### On the pressure required for a given lattice parameter a of LaScAl2O6 (P4/mmm)

This section seeks the pressure that brings the lattice parameter a of LaScAl2O6 (P4/mmm) to 3.71 Å within 0.01 Å, using a series of PBE calculations in VASP 6.6.1. The set of settings at which calculations were possible is limited to 0, 5, 10 and 15 GPa.

A first run is made at 15 GPa, giving 3.65 Å.

The search has so far produced a value that is too low. As pressure usually shortens the lattice parameters, the next run is made at 10 GPa, which returns 3.68 Å.

The last two results, joined by a straight line, indicate a setting of about 5.0 GPa. The next run uses the closest available value, 5 GPa, and gives 3.70 Å.

The target is thus reached within the tolerance, and the search ends here.